Our task is to find, among 13 crystals that contain iridium, a crystal with a maximum zone-centre phonon frequency without LO shift of 620 cm⁻¹, within 10 cm⁻¹. Each candidate is calculated in turn with PBE, using CP2K 2026.2.

We already know the mean atomic mass of all the candidates, and it is given in the following table.

| candidate | mean atomic mass (u) |
|---|---|
| IrSi (Pnma) | 110 |
| Al2RhIr (P4/mmm) | 87 |
| AlIr (CsCl type) | 110 |
| InIr (CsCl type) | 154 |
| TaAgIrMo (Pmm2) | 144 |
| TiAgIrMo (Pmm2) | 111 |
| IrTe2 (CdI2 type) | 149 |
| LaIr3Ge2 (P6/mmm) | 143 |
| TiIrO4 (P2_1/c) | 51 |
| Ti3Ir (Pm-3n) | 84 |
| TaIr3 (Cu3Au type) | 189 |
| Co3IrSi4 (R3) | 60 |
| ZrIr2 (cubic Laves) | 159 |

Our choice is guided by earlier results for crystals that contain iridium, in which a higher mean atomic mass mostly went along with a lower maximum zone-centre phonon frequency without LO shift.

1. We start with TaIr3, whose maximum zone-centre phonon frequency without LO shift comes out as 170 cm⁻¹.
2. Since the value is too low, the search turns to a lower mean atomic mass, choosing TiIrO4 (51 u). It gives 626 cm⁻¹.

The result lies close enough to the target of 620 cm⁻¹, and this crystal is therefore the one sought.